Which share of N replaced by C puts the lattice parameter a of BN (wurtzite) at 2.549 Å, allowing 0.001 Å either way? Runs with PBEsol in Quantum ESPRESSO 7.5 provide the answer. Runs were possible at a fixed set of values, namely 0, 4.17, 6.25 and 12.5 %.

A first run at 0 % returns 2.542 Å. Starting at one end of the range gave a value below the target. The search can now only go in one direction. It continues with 4.17 %. The result there is 2.546 Å.

The last two runs define a straight line. It hits the target at roughly 7.3 %. At 6.25 %, the nearest setting, the value is 2.548 Å. That is within the tolerance, so the search ends here.